## Adjustment of biaxial strain in the (001) plane to meet a density specification for Ta2O5 (Pmmn)

The task is to locate the biaxial strain in the (001) plane at which Ta2O5 (Pmmn) reaches a density of 7.43 g/cm³, with a tolerance of 0.03 g/cm³. Calculations were done with PBEsol in the unnamed code. Only the following settings can be checked: 0, +1.5, +3 and +4.5 %.

A first calculation at +3 % returns 7.21 g/cm³. So far the value is too low, and stretching a crystal usually lowers its density. On that basis +1.5 % is next. Outcome: 7.41 g/cm³. The result meets the target (7.43 g/cm³) within tolerance. Search complete.